The aim of this search is the biaxial strain in the (0001) plane that brings the bulk modulus of GaBSbP (P3m1) to 75.89 GPa within 2.00 GPa. All runs use PBEsol in Quantum ESPRESSO. I have set up calculations at 0, +1.5, +3 and +4.5 % only. Settings between these values are not possible.

At 0 % I get 91.96 GPa. Since the first value, taken at one end of the available settings, was too high, the remaining candidates all lie on a single side. Next comes +3 %, and it gives 72.00 GPa.

The runs at 0 % and +3 % lie on either side of the target. At +1.5 %, between the two, I get 81.65 GPa. Neither +1.5 % nor +3 % gives a result within the tolerance, although they are neighbouring settings and the target of 75.89 GPa lies between their results. The nearest I can get is +3 %, with 72.00 GPa. By a straight line between the two results, the target would be reached at about +2.4 %.